Choosing biaxial strain in the (0001) plane to set the density of Zr2Ti3N5 (R-3m)

At which biaxial strain in the (0001) plane does the density of Zr2Ti3N5 (R-3m) reach 6.28 g/cm³, within 0.01 g/cm³? I answer this with AM05 calculations in SIESTA. I can run calculations only at the following settings: -1, -0.5, 0, +0.5 and +1 %.

Run one, at 0 %: 6.36 g/cm³. So far the result is too high. Because stretching a crystal usually lowers its density, the next run used +0.5 %. It gives 6.32 g/cm³. From a straight line through the last two points, the target lies at roughly +1.00 %. I use +1 % and get 6.28 g/cm³. This run, at +1 % with 6.28 g/cm³, meets the target. I stop here after three runs.